Identifying a crystal with a prescribed substitution energy among point defects in crystals that contain iron

We searched among 12 point defects in crystals that contain iron for one with a substitution energy of -0.242 eV, within 0.060 eV, calculating the substitution energy with MACE-MPA-0 in MACE 0.3.16 for one candidate at a time. The candidates and their change in volume per atom, taken from earlier calculations, are summarised in the following table.

```
candidate  crystal structure                                                                defect  change in volume (%)
LiFeAs                P4/nmm                                            Sn-doped, cell of 24 atoms                   2.8
LaFe4P12                Im-3                                            As-doped, cell of 34 atoms                   0.8
HfFe2            cubic Laves                                            Cu-doped, cell of 24 atoms                   0.0
FeNi                    Cmmm                                            Ru-doped, cell of 36 atoms                   0.6
LiFeP                 P4/nmm                                            Cu-doped, cell of 24 atoms                   1.7
CaFe2As2              I4/mmm                                            Co-doped, cell of 25 atoms                   0.2
FeCoNiPt                Pmmm                                            Ag-doped, cell of 32 atoms                   1.5
AlGaFeCo                P4mm                                            Si-doped, cell of 32 atoms                  -1.2
GaFe3             Cu3Au type  Sn-doped, −0.75% biaxial strain in the (001) plane, cell of 32 atoms                   1.3
Fe                       bcc                                            Co-doped, cell of 32 atoms                  -0.1
FeAs2                   Pnnm                                            Ir-doped, cell of 24 atoms                   2.4
FePdSi4                 R-3m                                            Ni-doped, cell of 24 atoms                  -2.2
```

For point defects in crystals that contain iron, a larger change in volume per atom has mostly been found alongside a higher substitution energy in earlier results, which informed the order in which candidates were examined.

The search started with Sn-doped LiFeAs, whose substitution energy comes out as 1.499 eV. The value exceeds the target, and we therefore selected Co-doped Fe, whose change in volume per atom of -0.1 % is smaller. Its calculation gives -0.142 eV. This is above the target, so we turned to a crystal with a smaller change in volume per atom, namely Si-doped AlGaFeCo (-1.2 %), which gives -0.771 eV. With the aim of reaching -0.242 eV, the search was guided by a rule that, together with the values computed so far, narrows the change in volume per atom of the wanted crystal to between -1.2 % and -0.1 %. Since no candidate left untried has a change in volume per atom in this window, the search stops at this point. In three runs, the nearest value was -0.142 eV, found for Co-doped Fe.